# Screening crystals that contain aluminium for a prescribed minimum direct gap

Among 12 crystals that contain aluminium, one is to be found whose minimum direct gap equals 2.4 eV within a tolerance of 0.1 eV. The candidates are calculated one after another, with LDA in VASP. Prior to these calculations, each crystal structure was relaxed with r2SCAN. The following table gives the known mean atomic mass of every candidate.

```
candidate,mean atomic mass (u)
AlGaIn4N6 (Cm),53.34
AlGa3As2P2 (R3m),55.99
NbAlO4 (P-1),30.65
AlIn3O6 (R3),46.74
Al3Ga4Sb7 (R3m),86.58
AlGa3As3P (Pmm2),61.49
Al2GaInO6 (Cm),33.45
InAlN2 (Cm),42.45
TaAlO4 (I4_1md),45.32
AlGa3InP5 (R3m),50.58
Al4GaInAs6 (C222),61.83
Al4GaAsP4 (R3m),37.65
```

For crystals that contain aluminium, earlier results indicate that the minimum direct gap is mostly smaller where the mean atomic mass is higher. This trend is used in choosing the next candidate.

A first calculation is made for InAlN2, giving 1.2 eV. A value below the target calls for a crystal with a lower mean atomic mass. The choice falls on NbAlO4 (30.65 u), which yields 2.9 eV. From a linear estimate based on the last two results, the target should be met at a mean atomic mass near 34.12 u. The closest candidate left is Al2GaInO6, with 33.45 u, for which 2.5 eV is obtained. This crystal meets the target within the tolerance, and no further candidates are examined after three runs.